Searching among crystals of space group Cmmm for a prescribed minimum direct gap

Among 8 crystals of space group Cmmm, we look for one whose minimum direct gap comes to 1.56 eV within 0.08 eV, calculating the minimum direct gap with LDA in Quantum ESPRESSO 7.5 for one candidate after another. It should be said that the structures were not relaxed in these calculations but had been relaxed beforehand with PBE.

For guidance we have the mean atomic mass of each candidate, which is known in advance and given in the following table.

```
candidate  mean atomic mass (u)
TiSiO4                     23.3
ZrHfO4                     55.6
BaSrZr2O6                  50.3
ScSbO4                     38.5
SnSiO4                     35.1
Si3PbO8                    35.0
HfSnO4                     60.2
Ta2O5                      63.1
```

For crystals of space group Cmmm, earlier results suggest a simple guide: a higher mean atomic mass usually comes with a larger minimum direct gap. The choice of candidates follows this rule.

The first candidate is TiSiO4, whose minimum direct gap comes out as 1.00 eV. As the last result is too low, we move to SnSiO4, whose mean atomic mass is higher at 35.1 u, and obtain 1.72 eV. On a linear estimate from the last two results, the target corresponds to a mean atomic mass of roughly 32.5 u. The closest remaining candidate is Si3PbO8, at 35.0 u, which yields 1.43 eV. With the value of 1.43 eV for Si3PbO8 as the nearest result, the search has reached its end. What has been computed so far, read together with the rule that shaped the search, requires a mean atomic mass between 35.0 u and 35.1 u. Among the candidates still untried, none has a mean atomic mass in that range.